The task: find one of 9 crystals with the cubic Laves structure whose density is 8.366 g/cm³, within 0.200 g/cm³. We calculate candidates one by one with PET-MAD-S 1.6 in UPET. The mean atomic mass of every candidate is already known. The table lists it.

```
candidate  mean atomic mass (u)
HfZn2                    103.08
TaNb2                    122.25
CaPd2                     84.31
TaBe2                     66.32
NbZn2                     74.56
SrPd2                    100.15
SrAl2                     47.19
LuAl2                     76.31
BaPd2                    116.72
```

For crystals with the cubic Laves structure, earlier results link the two properties: when the mean atomic mass is higher, the density is mostly higher. We choose candidates with this in mind.

1. SrAl2 goes first. It gives 3.326 g/cm³.
2. The result lies below the target. The next candidate needs a higher mean atomic mass. We take SrPd2 (100.15 u) and get 8.229 g/cm³.

This crystal meets the target. No further calculation is needed.